This part of the data set records a search for the share of P replaced by As that brings the transverse speed of sound of SnP (rock salt) to 2.17 km/s, to within 0.03 km/s, using calculations with PET-OMAD-S in UPET 0.3.1. Runs can be carried out at 0, 25, 50, 75 and 100 % and at no other settings.

Starting at 50 %, the value obtained is 2.38 km/s. This is too high, and a single run does not show which way to move, so a second run is made at 0 %, which gives 2.70 km/s. A straight line through the last two runs reaches the target at about 83 %. The nearest available setting is 75 %, and the run there gives 2.23 km/s. Since the last change helped but did not go far enough, the next calculation is placed at 100 %, beyond the previous setting. It gives 2.06 km/s. Between the neighbouring settings 75 % and 100 % the result passes the target of 2.17 km/s, but neither of them lands within the tolerance, and no setting satisfies the search. The nearest result belongs to 75 %, with 2.23 km/s. Interpolating linearly between the two gives an estimate of about 84 %.

All of the runs discussed so far are collected in the following table, in the order in which they were made.

```json
[
  {"share replaced (%)": 50, "transverse speed of sound (km/s)": 2.38},
  {"share replaced (%)": 0, "transverse speed of sound (km/s)": 2.70},
  {"share replaced (%)": 75, "transverse speed of sound (km/s)": 2.23},
  {"share replaced (%)": 100, "transverse speed of sound (km/s)": 2.06}
]
```